Goal: a minimum direct gap of 0.896 eV (within 0.009 eV) for CaCo2O4 (Cmcm), reached by changing the biaxial strain in the (001) plane. Calculations were done with r2SCAN in the unnamed code. The crystal structures had been relaxed with LDA before these calculations. Only the settings -2.25, -1.5, -0.75 and 0 % were available for the runs.

Starting at -2.25 %, we obtained 1.068 eV.
After the first run at the end of the range gave too high a value, the only settings left were on one side of it. We ran -0.75 % next. The result was 0.951 eV.
Following a straight line through the last two points, the target should be reached near -0.04 %. We used 0 %, the nearest available setting, and obtained 0.894 eV.
This was within the tolerance, so the search ended after three runs.